# Finding the biaxial strain in the (0001) plane that gives Hf2NbO6 (P-3m1) a chosen density

Using MACE-MPA-0 in MACE, we search for the biaxial strain in the (0001) plane at which the density of Hf2NbO6 (P-3m1) equals 9.400 g/cm³, give or take 0.020 g/cm³. Calculations are available only at -3, -1.5, 0, +1.5 and +3 %, so the answer has to be one of these settings.

The first run, at 0 %, gives 9.326 g/cm³. With the value too low, the relevant fact is that stretching a crystal usually lowers its density. Accordingly the next run uses −3 %, giving 9.452 g/cm³. From a straight line through the two latest points, the target should lie at roughly −1.8 %. A run at −1.5 %, the nearest setting to this, yields 9.395 g/cm³. The result is therefore acceptable and no further runs are needed.